### Selecting crystals of space group P-6m2 that contain hafnium by their shear modulus: a worked example

This search goes through 12 crystals of space group P-6m2 that contain hafnium to find one with a shear modulus of 27.8 GPa, within 4.0 GPa. Candidates are calculated one by one with PET-OMAD-S, using UPET. Earlier calculations give the mean nearest-neighbour distance of each candidate, as listed below.

| candidate | mean nearest-neighbour distance (Å) |
|---|---|
| HfGaHg | 2.756 |
| HfNbC2 | 2.280 |
| ZrHf5 | 2.914 |
| HfNbN2 | 2.211 |
| HfTi2NbN4 | 2.148 |
| ZrHfTiN3 | 2.196 |
| ZrHf2MoN4 | 2.235 |
| HfTaN2 | 2.205 |
| HfVN2 | 2.117 |
| LiHfGa | 2.633 |
| LuMg6Hf | 3.126 |
| Zr2HfTiN4 | 2.211 |

For crystals of space group P-6m2 that contain hafnium, earlier results give a useful rule: when the mean nearest-neighbour distance is larger, the shear modulus is mostly lower. The choice below follows this rule.

First, LiHfGa is calculated. The result is a shear modulus of 50.1 GPa.

This is too high, so the next candidate should have a larger mean nearest-neighbour distance. We take HfGaHg, whose mean nearest-neighbour distance is 2.756 Å. It gives 40.9 GPa.

Linear estimate from the last two results: mean nearest-neighbour distance about 2.931 Å. The nearest remaining candidate, ZrHf5 at 2.914 Å, gives 45.2 GPa.

For ZrHf5, the value went the wrong way, contrary to the rule of thumb. This shows that the mean nearest-neighbour distance is not the only factor. We continue. To lower the result, we choose a larger mean nearest-neighbour distance. The candidate LuMg6Hf (3.126 Å) gives 28.2 GPa.

This crystal meets the target of 27.8 GPa within the tolerance. The search ends here, after four runs.